Among 11 point defects in crystals that contain tungsten, we seek one with a change in volume per atom of -1.606 %, allowing a deviation of 0.200 %. Each candidate is calculated separately with r2SCAN+D3(BJ), using GPAW.

Values of the distance to the site's neighbours for all candidates, taken from earlier calculations, appear in the following table.

| candidate | crystal structure | defect | mean distance to neighbours (Å) |
|---|---|---|---|
| WMoTeSe3 | P-3m1 | 25% In | 2.86 |
| TaWSe2S2 | P-6m2 | Bi-doped, cell of 24 atoms | 2.92 |
| WMo3Se4S4 | R3m | Sb-doped, cell of 24 atoms | 2.73 |
| WMoTe2Se2 | P3m1 | Nb-doped, cell of 24 atoms | 2.66 |
| WSeS | P3m1 | 25% As | 2.54 |
| Ta2WMoS8 | Pmm2 | 12.5% Cl | 2.51 |
| NbWSe3S | P3m1 | 16.7% Bi | 2.99 |
| NbWTeSe3 | P3m1 | Bi-doped, cell of 24 atoms | 2.81 |
| WMoTe4 | Pmn2_1 | 12.5% As | 2.64 |
| WS2 | P6_3/mmc | La-doped, cell of 24 atoms | 2.67 |
| NbWS4 | P-6m2 | Re-doped, cell of 24 atoms | 2.39 |

Since earlier results for point defects in crystals that contain tungsten show that those with a larger distance to the site's neighbours mostly also have a larger change in volume per atom, the distance to the site's neighbours served as a guide in choosing the next candidate.

A first calculation, for Ta2WMoS8 with 12.5% Cl, returns -0.357 %.

Since the value lies above the target, the search moves to a smaller distance to the site's neighbours and takes Re-doped NbWS4 (2.39 Å), which yields -1.624 %.

This crystal is the one that was looked for, and the search stopped here.